Which of 8 crystals that contain lithium has a formation energy of -1.946 eV/atom, within 0.040 eV/atom? We calculate the formation energy with PBEsol in Quantum ESPRESSO, one candidate at a time. Here is the mean nearest-neighbour distance for each candidate, taken from earlier calculations.

```
candidate	structure	mean nearest-neighbour distance (Å)
Li4HI3	Pm-3m	2.85
LiCoSeO	R3m	2.08
BaLi2	P6/mmm	3.30
LiScBr2N2	P2_1/c	1.99
LiNb	CsCl type	2.68
LiSiNO	Pca2_1	1.72
Li2CuPb	F-43m	2.75
LiInPt2	P4/mmm	2.75
```

For crystals that contain lithium, a larger mean nearest-neighbour distance mostly means a higher formation energy. We use this to choose the next candidate. The search begins with LiNb, which gives 0.687 eV/atom. Too high. We move to a smaller mean nearest-neighbour distance and pick LiSiNO, whose mean nearest-neighbour distance is 1.72 Å. This gives -1.965 eV/atom. That matches the target. The search stops here.